The task is to find, among 13 films with (100) faces, one with a band gap of 3.989 eV within 0.200 eV. Candidates are calculated one by one with r2SCAN in the unnamed code.

The mean nearest-neighbour distance of each candidate is known from earlier calculations and is listed below.

| candidate | crystal structure | film | mean nearest-neighbour distance (Å) |
|---|---|---|---|
| Zr2N(100) | rutile | 10.7 Å | 2.23 |
| Zr2WSi2(100) | P4/mbm | 6.7 Å | 2.59 |
| GaAlN2(100) | P-4m2 | 7.9 Å | 1.87 |
| HfO2(100) | P2_1/c | 10.0 Å | 2.03 |
| Al2CuAgTe4(100) | I-42m | 15.2 Å | 2.58 |
| TiWO4(100) | P-42_1m | 9.6 Å | 1.89 |
| Ba2HfSe4(100) | I4/mmm | 12.8 Å | 2.78 |
| Mg2Zn2HgSe5(100) | I-4m2 | 4.1 Å | 2.44 |
| Sr2ZrTiO6(100) | I4/m | 5.6 Å | 2.01 |
| YSc4N5(100) | C2/m | 18.8 Å | 2.17 |
| LiSiNO(100) | Pca2_1 | 7.9 Å | 1.68 |
| CuAg2Sn(100) | Pmn2_1 | 9.2 Å | 2.76 |
| TaPd8(100) | I4/mmm | 4.1 Å | 2.65 |

The search is guided by a trend seen in earlier results for films with (100) faces: where the mean nearest-neighbour distance is larger, the band gap is mostly smaller.

The first candidate is Al2CuAgTe4(100), with a band gap of 0.881 eV. Since the value lies below the target, GaAlN2(100) is chosen next for its smaller mean nearest-neighbour distance of 1.87 Å. It yields 2.254 eV. This is too low, so the next candidate has a smaller mean nearest-neighbour distance: LiSiNO(100), at 1.68 Å. It gives 4.087 eV. The result lies within the tolerance, so this crystal is the one sought. The search took three runs.